## Which biaxial strain in the (100) plane brings CuBSe2 (I-42d) to the target volume per atom?

This part looks for the biaxial strain in the (100) plane that gives CuBSe2 (I-42d) a volume per atom of 16.906 Å³, within 0.010 Å³. All runs use r2SCAN in VASP. We can only run the calculation at -0.5, 0, +0.5 and +1 %.

The starting point is +0.5 %, with a result of 16.997 Å³. The value so far is too high. Since stretching a crystal usually gives it more volume, the next setting to try is −0.5 %, which gave 16.820 Å³. A straight line through the last two runs reaches the target at about −0.01 %. The nearest available setting is 0 %, which gives 16.908 Å³. This meets the target of 16.906 Å³ within the tolerance, so no further runs are needed.